This section follows a search for the biaxial strain in the (001) plane that gives Li3Bi (Fm-3m) a mean nearest-neighbour distance of 2.888 Å, within 0.002 Å, the mean nearest-neighbour distance being calculated with PBEsol in VASP. Only the settings -1.2, 0, +1.2 and +2.4 % are open to calculation, which means that the value in question has to be located within this fixed set.

We begin at -1.2 %, where the calculation gives 2.868 Å. It is known that stretching a crystal usually moves its atoms apart. With the current value too low, this fixes the side on which the search must continue, and the run with 0 % returned 2.877 Å.

A linear estimate from the last two results places the target at about +1.5 %, so the next run is made at +1.2 %, the closest setting available, and gives 2.888 Å. The value is within the tolerance, so the search stops at this point.